Among 11 crystals of space group P6_222, one with an effective electron mass of 0.637 mₑ (tolerance 0.030 mₑ) is sought. Each candidate is calculated in turn with PBEsol in VASP.

Known band gaps of the candidates, from earlier calculations:

| candidate | band gap (eV) |
|---|---|
| LuPO4 | 5.3 |
| SnO2 | 1.9 |
| YPO4 | 5.5 |
| CO2 | 6.2 |
| SiO2 | 5.5 |
| ZnF2 | 4.1 |
| MgF2 | 6.5 |
| TiO2 | 3.4 |
| ZnTe | 0.5 |
| CdF2 | 3.7 |
| BeF2 | 8.1 |

The choice is guided by earlier results for crystals of space group P6_222: a larger band gap mostly means a larger effective electron mass.

The first run, for ZnF2, gives 0.596 mₑ.

Too low. Next is YPO4, whose band gap is larger (5.5 eV). Result: 0.638 mₑ.

The result meets 0.637 mₑ within the tolerance, and this crystal is the one looked for.